# Setting the mean nearest-neighbour distance of GaAlN2 (P3m1) by adjusting the biaxial strain in the (0001) plane

The mean nearest-neighbour distance of GaAlN2 (P3m1) should come to 1.9291 Å, within 0.0008 Å. Runs with PBE in VASP search for the biaxial strain in the (0001) plane that gives it. The only available settings are -1, -0.5, 0, +0.5 and +1 %.

A first run at 0 % yields 1.9216 Å. The current result is too low. This points to +0.5 %, because stretching a crystal usually moves its atoms apart, and the run at +0.5 % gives 1.9250 Å.

A straight line through the last two runs reaches the target at about +1.10 %. The nearest available setting, +1 %, gives 1.9288 Å. That is close enough to the target of 1.9291 Å, and the search stops after three runs.